The question was which of 9 crystals that contain platinum would reach a mean nearest-neighbour distance of 2.630 Å, to within 0.010 Å. To answer it, the mean nearest-neighbour distance was calculated for one candidate after another with PBE, using the unnamed plane-wave code.

The known mean atomic mass of the candidates is listed in the next table.

| candidate | structure | mean atomic mass (u) |
|---|---|---|
| FeNiPt | Cm | 103.21 |
| CoNi2Cu4Pt | P4/mmm | 78.20 |
| FeCo4Pt3 | I4/mmm | 109.60 |
| Rb2PtBr3Cl3 | R3m | 79.12 |
| Cs4PtRuF12 | P-3m1 | 58.65 |
| Fe2Co3Pt3 | R3m | 109.22 |
| Co5Pt3Si8 | Cm | 69.04 |
| NiPtGe2 | Pmn2_1 | 99.76 |
| Pt2SiGe | Pmma | 122.72 |

Earlier results for crystals that contain platinum showed that those with a higher mean atomic mass mostly had a larger mean nearest-neighbour distance, and this was used to guide the choice of candidates.

The search began with FeNiPt. Its mean nearest-neighbour distance came out as 2.551 Å.

This was too low, so a crystal with a higher mean atomic mass was chosen next: FeCo4Pt3, whose mean atomic mass was 109.60 u. It gave 2.635 Å.

The result was within the tolerance, so this crystal was the one looked for.